Suppose we want a crystal with a volume per atom of 13.6 Å³, give or take 0.7 Å³, among 11 crystals of two elements. We calculate the volume per atom of the candidates one by one with RPBE, using VASP.

For each candidate we already know the mean atomic mass, as the following table shows.

```
candidate  structure  mean atomic mass (u)
WSi2          P6_222                 80.00
CaF2          P4/mmm                 26.02
PbO2          rutile                 79.73
MoSi2         P6_222                 50.71
HfO2        P2_12_12                 70.16
FeSi2         P4/mmm                 37.34
NaCl       CsCl type                 29.22
SnTe       rock salt                123.16
TiC        rock salt                 29.94
YSb        CsCl type                105.33
SnSe       rock salt                 98.84
```

To choose among the candidates, we relied on a trend seen in earlier results for crystals of two elements: a higher mean atomic mass mostly goes with a larger volume per atom.

We start with YSb. Its volume per atom is 28.4 Å³. This is too high, so we next take a crystal with a lower mean atomic mass: MoSi2, whose mean atomic mass is 50.71 u. It gives 13.7 Å³. So this is the crystal that was sought, and the search ends at this point.